This search runs through 14 hafnium-doped crystals one by one. It stops at a change in volume per atom of 1.642 %, within 0.080 %. All calculations use PBEsol in GPAW.

Earlier calculations give the distance to the site's neighbours of each candidate:

```json
[
  {"candidate": "NbMoB4", "crystal structure": "P6/mmm", "defect": "Hf-doped, cell of 24 atoms", "mean distance to neighbours (Å)": 2.429},
  {"candidate": "Ti", "crystal structure": "hcp", "defect": "Hf-doped, +1.6% biaxial strain in the (0001) plane, cell of 36 atoms", "mean distance to neighbours (Å)": 2.932},
  {"candidate": "NbCo2", "crystal structure": "cubic Laves", "defect": "Hf-doped, cell of 24 atoms", "mean distance to neighbours (Å)": 2.822},
  {"candidate": "Al2InP3", "crystal structure": "Cm", "defect": "Hf-doped, cell of 36 atoms", "mean distance to neighbours (Å)": 2.503},
  {"candidate": "ZrV2", "crystal structure": "cubic Laves", "defect": "Hf-doped, cell of 24 atoms", "mean distance to neighbours (Å)": 3.030},
  {"candidate": "ZnCu", "crystal structure": "R-3m", "defect": "Hf-doped, +1.5% biaxial strain in the (111) plane, cell of 32 atoms", "mean distance to neighbours (Å)": 2.648},
  {"candidate": "ZrTa4C5", "crystal structure": "R-3m", "defect": "Hf-doped, cell of 40 atoms", "mean distance to neighbours (Å)": 2.288},
  {"candidate": "YVO4", "crystal structure": "I4_1/amd", "defect": "Hf-doped, cell of 36 atoms", "mean distance to neighbours (Å)": 1.927},
  {"candidate": "TiSi2", "crystal structure": "Fddd", "defect": "Hf-doped, cell of 36 atoms", "mean distance to neighbours (Å)": 2.719},
  {"candidate": "TiSi2O6", "crystal structure": "C222", "defect": "Hf-doped, cell of 36 atoms", "mean distance to neighbours (Å)": 1.937},
  {"candidate": "TiC", "crystal structure": "rock salt", "defect": "Hf-doped, cell of 32 atoms", "mean distance to neighbours (Å)": 2.211},
  {"candidate": "TiAlCu2", "crystal structure": "Heusler", "defect": "Hf-doped, cell of 32 atoms", "mean distance to neighbours (Å)": 2.653},
  {"candidate": "TiBe12", "crystal structure": "I4/mmm", "defect": "Hf-doped, cell of 52 atoms", "mean distance to neighbours (Å)": 2.708},
  {"candidate": "ZrTaC2", "crystal structure": "R-3m", "defect": "Hf-doped, cell of 28 atoms", "mean distance to neighbours (Å)": 2.277}
]
```

Among hafnium-doped crystals, a larger distance to the site's neighbours mostly goes with a smaller change in volume per atom. Earlier results show this. The choice of candidate follows it.

First up: Hf-doped TiBe12, with a calculated change in volume per atom of 1.139 %. This undershoots. The search turns to Hf-doped Al2InP3, whose distance to the site's neighbours is smaller at 2.503 Å. The result is -0.019 %. Against expectation, Hf-doped Al2InP3 moved the result away from the target. The distance to the site's neighbours does not explain everything. As the value falls short of the target, a candidate with a smaller distance to the site's neighbours is chosen, namely Hf-doped YVO4 (1.927 Å), which yields 2.713 %. Fitting a straight line to the last two points gives a distance to the site's neighbours of about 2.153 Å. Hf-doped TiC, at 2.211 Å, is the nearest match left. It yields 1.653 %. The result matches 1.642 %. This crystal is the answer.